Pb4Se3S (I4/mmm): determination of the strain along [001] under uniaxial stress that yields a target density

It is to be determined at which strain along [001] under uniaxial stress the density of Pb4Se3S (I4/mmm) reaches 8.111 g/cm³, within 0.007 g/cm³. This is answered by calculations with PBEsol in VASP 6.6.1. The available settings are limited to 0, +0.75, +1.5 and +2.25 %, and no runs are possible at other values.

A first calculation at 0 % yields 8.206 g/cm³. So far the result is too high. It is known that stretching a crystal usually lowers its density. The search is therefore moved to +1.5 %, and 8.106 g/cm³ is obtained. This is within the tolerance around the target of 8.111 g/cm³, and the search is ended after two runs. Interpolating between the calculated points, the setting for exactly 8.111 g/cm³ is estimated to be about +1.425 %.